Which of 11 crystals with the rutile structure has a lattice parameter c of 4.526 Å, within 0.030 Å? The lattice parameter c is calculated with SCAN in VASP 6.6.1, one candidate at a time.

The table below gives the known mean atomic mass of every candidate.

```
candidate  mean atomic mass (u)
SiO2                       20.0
IrS2                       85.4
MgCl2                      31.7
SnO2                       50.2
IrO2                       74.7
PbO2                       79.7
MoS2                       53.4
GeO2                       34.9
Ti2N                       36.6
PbBr2                     122.3
MoSe2                      84.6
```

Earlier results for crystals with the rutile structure show that those with a higher mean atomic mass mostly have a larger lattice parameter c. This trend guides the choice of candidates. The search begins with PbO2. Its lattice parameter c is 3.411 Å. The value is too low, so we turn to IrS2, whose mean atomic mass is higher at 85.4 u. Its result is 3.671 Å. This lies below the target. With its higher mean atomic mass of 122.3 u, PbBr2 is calculated next and gives 4.538 Å. With a result inside the tolerance, this is the crystal sought, found after three runs.